Selecting among crystals of space group P3m1 by elastic constant C33

Calculations with UPET at the PET-MAD-S 1.6 level are applied to 13 crystals of space group P3m1, one at a time, to find a crystal whose elastic constant C33 is 194.0 GPa within 20.0 GPa. As a starting point, the mean nearest-neighbour distance of every candidate is available from earlier calculations, and these values are given in the following table.

```
candidate    mean nearest-neighbour distance (Å)
Ga2BSb3                                   2.4635
Ga2In4Sb3P3                               2.5768
Si3Ge2Sn3C4                               2.1302
Zr3Mo3C2N4                                2.2376
Al3Ga4InAs8                               2.4658
Zn2BeS3                                   2.2145
Si5SnC6                                   1.8976
In3As2P                                   2.5978
Zn4TeS3                                   2.3668
Si4GeC5                                   1.8946
Mg2Hg4Se3S3                               2.5611
Hf2GeSnC2                                 2.2192
AlGa4InP6                                 2.3787
```

Earlier results for crystals of space group P3m1 point to a common trend: where the mean nearest-neighbour distance is larger, the elastic constant C33 is mostly lower. This relation guided the choice of candidates.

1. The first candidate is Ga2In4Sb3P3, whose elastic constant C33 comes out as 110.6 GPa.
2. As the result falls short of the target, the search turns to a crystal with a smaller mean nearest-neighbour distance, namely Ga2BSb3 (2.4635 Å), and obtains 136.1 GPa.
3. Joining the last two results by a straight line suggests a mean nearest-neighbour distance near 2.2062 Å. The nearest remaining candidate is Zn2BeS3, with 2.2145 Å, for which the result is 167.0 GPa.
4. Because the last value is too low, Si5SnC6 is chosen next for its smaller mean nearest-neighbour distance of 1.8976 Å, yielding 479.1 GPa.
5. Too high a result leads next to Si3Ge2Sn3C4, whose mean nearest-neighbour distance of 2.1302 Å is larger, and the calculation gives 174.5 GPa.

This crystal is therefore the one that was sought, and the search ended there.